This section searches for the share of Pb replaced by Sn that gives PbTe (rock salt) a density of 6.951 g/cm³, within 0.090 g/cm³, using WC in SIESTA. Runs are limited to 0, 25, 50, 75 and 100 %, and no other setting can be chosen.

At 50 %, the first calculation gives 7.361 g/cm³. Since the result is too high and a single point says nothing about the direction, we add a run at 25 %, which gives 7.793 g/cm³.

Drawing a straight line through the last two results, we expect the target near 74 %. We run the closest available setting, 75 %, and get 6.933 g/cm³. That is close enough to 6.951 g/cm³ to fall within the tolerance, and the search stops after three runs.